At which biaxial strain in the (100) plane does the strain normal to the plane of Zr2Hf3N5 (Immm) reach 0.763 %, within 0.100 %? Runs with PBE in VASP answer this. Only the settings -2, -1, +1 and +2 % are available for calculation, and no values in between can be run.

A first run at +1 % yields −0.694 %. It is known that a crystal that is stretched in a plane usually gets thinner across it. Because the current value is too low, the next run used −2 % and obtained 1.436 %. A linear estimate puts the target at roughly −1.1 %, so the next run is at −1 %, the closest setting. It gives 0.725 %. That result is within the tolerance, and the search stops after three runs.